Using PBEsol in GPAW 26.7.0, we go through 10 crystals of space group P3m1 that contain carbon one by one, looking for a mean nearest-neighbour distance of 2.81 Å within 0.01 Å. The following table gives the known mean atomic mass of each candidate.

```
candidate   mean atomic mass (u)
HfTiC2                      62.6
GeC                         42.3
SnC                         65.4
K2Sn2TeC                    75.9
NbGeC2                      47.4
HfSi5Ge3C3                  47.7
TaAlC2                      58.0
NbWSiC                      79.2
SiGe5C2                     51.9
TaSi4C5                     35.3
```

Among crystals of space group P3m1 that contain carbon, a higher mean atomic mass has mostly gone with a larger mean nearest-neighbour distance in earlier results. We use that to guide the choice.

To start, we calculate TaAlC2 and get 2.04 Å.

Below the target. K2Sn2TeC has a higher mean atomic mass, 75.9 u, and gives 2.81 Å.

That matches the target of 2.81 Å, and the search ends after two runs.